# Which of the crystals that contain rhenium has the wanted formation energy

We search 14 crystals that contain rhenium for one whose formation energy equals −0.85 eV/atom within 0.03 eV/atom. Each candidate in turn gets a calculation with PBE+D3(BJ) in the unnamed plane-wave code. Earlier calculations provide the following values of the mean nearest-neighbour distance for the candidates.

| candidate | mean nearest-neighbour distance (Å) |
|---|---|
| Re2TeSe3 (P3m1) | 2.55 |
| ReMoSe2S2 (Cm) | 2.43 |
| TaReW2S8 (P-6m2) | 2.42 |
| ReMo4S10 (Cm) | 2.40 |
| ReW3Se6S2 (P3m1) | 2.49 |
| ReMo3S8 (P-6m2) | 2.40 |
| Hf2ReWSe3S5 (Pm) | 2.47 |
| NbReSe2S2 (P-6m2) | 2.49 |
| ReTeS (R3m) | 2.50 |
| ReSeS (P6_3mc) | 2.43 |
| ReMoTe2S2 (P-6m2) | 2.55 |
| PtReS4 (P2/m) | 2.38 |
| ReTeS (P6_3mc) | 2.50 |
| TaReTe2S2 (P-6m2) | 2.60 |

Earlier results for crystals that contain rhenium show that those with a larger mean nearest-neighbour distance mostly have a higher formation energy, and this guides the choice of the next candidate.

A first calculation for ReMo4S10 yields −0.89 eV/atom. A larger mean nearest-neighbour distance should raise the value, so we try TaReW2S8 (2.42 Å) and find −0.87 eV/atom. The crystal thus fulfils the condition, and the search ends after two runs.